Ni2TeS (R3m): setting the mean nearest-neighbour distance by biaxial strain in the (0001) plane

This section looks for the biaxial strain in the (0001) plane that brings the mean nearest-neighbour distance of Ni2TeS (R3m) to 2.3184 Å within 0.0010 Å. Each run is a PBE+D3(BJ) calculation in VASP 6.6.1. Runs can only be done at the following settings: -3.6, -2.4, -1.2 and 0 %.

Our starting point is -1.2 %, with a result of 2.3087 Å. We know that stretching a crystal usually moves its atoms apart. With the current value too low, that points towards 0 %, and the run there gives 2.3190 Å. That is close enough to 2.3184 Å, and the search ends after two runs. For the record, interpolation between runs gives about -0.07 % for exactly 2.3184 Å.